For PbTe (rock salt), I searched for the share of Pb replaced by Sb that sets its lattice parameter a to 6.4299 Å, within 0.0020 Å, using PBEsol in Quantum ESPRESSO 7.5. The settings available to me were limited to 0, 6.25, 12.5 and 25 %.

The first calculation, at 12.5 %, comes out at 6.4144 Å. The result is too low, and I do not yet know which way to turn. At 0 %, I get 6.4361 Å.

Fitting a straight line to the last two runs points to about 3.6 %. The nearest setting, 6.25 %, gives 6.4246 Å. In the end no setting did the job. 0 % and 6.25 % are neighbours in the range, and the target of 6.4299 Å lies between their results, but neither lands within the tolerance. The closer of the two is 6.25 %, with 6.4246 Å. A straight line between them would reach the target at about 3.4 %.